For CsCl (CsCl type), the pressure is changed until the Young's modulus is 54 GPa, within 2 GPa. All runs are done with PBEsol in VASP 6.6.1. Only the values 0, 1.5, 3, 4.5 and 6 GPa can be sampled in the calculations.

We start at 0 GPa. The result is 27 GPa. Run one used the outermost setting, and the value came out too low. The remaining settings are all on one side. The search moved to 3 GPa. This run gave 45 GPa.

The last two runs, joined by a straight line, point to about 4.5 GPa. At 4.5 GPa, the nearest available setting, the result is 53 GPa. The value is within the tolerance. No further runs are needed. The search took three runs.